To determine which of 8 crystals of space group I4/mmm has a longitudinal speed of sound of 5.749 km/s (tolerance 0.090 km/s), successive MACE-MPA-0 calculations were performed in MACE, one candidate at a time. Earlier calculations provide the mean nearest-neighbour distance of each candidate. These are collected in the following table.

| candidate | mean nearest-neighbour distance (Å) |
|---|---|
| La2AsO2 | 2.5643 |
| CuPdSn | 2.6772 |
| Ba4HfTi2SnO12 | 2.1983 |
| Zr2Hf3O10 | 2.2059 |
| Gd2YO2 | 2.5886 |
| Mg8Si2GeSn | 2.7873 |
| Hf2Ti2VN5 | 2.0799 |
| Ti2InCu | 2.8393 |

Among crystals of space group I4/mmm, earlier results show that a larger mean nearest-neighbour distance generally goes with a lower longitudinal speed of sound. This trend guided the choice of candidates.

The initial candidate was Hf2Ti2VN5, whose longitudinal speed of sound came out at 6.651 km/s. Since the value was too high, Zr2Hf3O10 was calculated next, its mean nearest-neighbour distance of 2.2059 Å being larger. The result was 6.491 km/s. Joining the last two results by a straight line gives a mean nearest-neighbour distance of approximately 2.7902 Å for the target. The candidate nearest to this, Mg8Si2GeSn (2.7873 Å), returned 5.780 km/s. As the value lies within the tolerance, this is the crystal sought, found after three runs.